This part of the work searches over strain along [1-100] under uniaxial stress for MoN2 (P6_3/mmc) until its density matches 7.17 g/cm³ to within 0.01 g/cm³, using optB86b-vdW calculations in VASP. Runs are only possible at 0, +0.8, +1.6 and +2.4 %.

At 0 %, the starting point, the result is 7.27 g/cm³. Our current value is too high, and stretching a crystal usually lowers its density. That tells us which side to search, so the next setting was +0.8 %, giving 7.23 g/cm³. The value moved toward the target but fell short, so the next run is further along, at +2.4 %, giving 7.17 g/cm³. With that inside the tolerance, we can stop. The search used three runs altogether.